This entry searches 14 crystals of three elements for one with a Young's modulus of 261.7 GPa, allowing 7.0 GPa. I calculate candidates in turn with SevenNet-0, using SevenNet.

Earlier calculations already give the mean nearest-neighbour distance for every candidate. These values are collected in the following table.

| candidate | structure | mean nearest-neighbour distance (Å) |
|---|---|---|
| TiPtGe | half-Heusler | 2.5945 |
| MoTeO6 | P4/mmm | 1.9125 |
| CoCuSn2 | Pnnm | 2.6013 |
| EuPbTe2 | R-3m | 3.2854 |
| B2PN | P3m1 | 1.6915 |
| MnZn4S5 | P6_3mc | 2.3640 |
| ZnAl2S4 | spinel | 2.3758 |
| AlIn2N3 | P6_3mc | 2.0399 |
| Zr2TeN | P4/mmm | 2.6721 |
| In3TlSb4 | P3m1 | 2.8705 |
| ZnCdO2 | R3m | 2.0524 |
| CuAg5Sn2 | Pm | 2.9057 |
| HfNbCl6 | Fm-3m | 2.4454 |
| MgCuO2 | Pm | 1.9581 |

Among crystals of three elements, the mean nearest-neighbour distance and the Young's modulus have mostly moved in opposite directions in earlier results: where the mean nearest-neighbour distance is larger, the Young's modulus is usually lower. The search uses this as a guide.

The calculation for Zr2TeN, the first candidate, gives 158.4 GPa. Since the value is too low, a smaller mean nearest-neighbour distance is needed. ZnCdO2 has 2.0524 Å and gives 71.2 GPa. ZnCdO2 does not follow the rule of thumb: its result moved away from the target. So mean nearest-neighbour distance is not the whole story. The search goes on. Since the value is too low, a smaller mean nearest-neighbour distance is needed. MoTeO6 has 1.9125 Å and gives 264.6 GPa. With this, the crystal that meets the target of 261.7 GPa is found, and the search ends.